# Search for a specified density of states near the Fermi level in crystals of space group Pm-3m

Using AM05 in SIESTA, we calculate the density of states near the Fermi level of 12 crystals of space group Pm-3m one by one until a value of 0.78 states/eV per atom, within 0.02 states/eV per atom, is found.

The candidates and their known mean atomic mass are as follows.

```
candidate	mean atomic mass (u)
GaCu3N	55
NbO	54
HfTa3C4	96
GaNi3N	52
Y3InN	79
Ta3MoC4	86
Sc3InN	53
TiO	32
GaCo3N	52
InNi3N	61
GaCd3N	84
Zn3GaN	56
```

The choice of candidates follows a trend from earlier results for crystals of space group Pm-3m: a higher mean atomic mass mostly comes with a lower density of states near the Fermi level. As the first candidate, HfTa3C4 has a density of states near the Fermi level of 0.27 states/eV per atom. This is below the target, so a crystal with a lower mean atomic mass is next: TiO, with 32 u. It gives 0.83 states/eV per atom. To lower the result, we select GaCo3N, with a higher mean atomic mass of 52 u. Its value is 0.78 states/eV per atom. This crystal meets the target, and no further candidates are examined.